Goal: find the biaxial strain in the (001) plane that brings the volume per atom of CoCu3Ag (I4mm) to 12.230 Å³ within 0.006 Å³, using PBEsol calculations in VASP. For this check, calculations are possible at -0.8, 0, +0.8 and +1.6 % only, and I cannot add intermediate settings.

At 0 % the result is 12.283 Å³. It is known that stretching a crystal usually gives it more volume. The value I have is too high, so I stepped to -0.8 % on the appropriate side and obtained 12.227 Å³. The result is within tolerance of the target, so no further runs are needed. Total: two runs. An interpolation between the runs puts the exact value of 12.230 Å³ at about -0.757 %.